# Lattice parameter c of InSb (I-4m2) as a function of share of Sb replaced by As

This search determines the share of Sb replaced by As that gives InSb (I-4m2) a lattice parameter c of 3.1500 Å within 0.0040 Å. Each run is a PBE calculation in the unnamed plane-wave code. No runs can be made at settings other than 0, 25, 50, 75 and 100 %.

A first run at 50 % yields 3.1585 Å. This is above the target, and one run does not show which direction lowers it, so a second run is made at 75 %. It gives 3.1479 Å. The result lies close enough to the target of 3.1500 Å, so no further run is needed.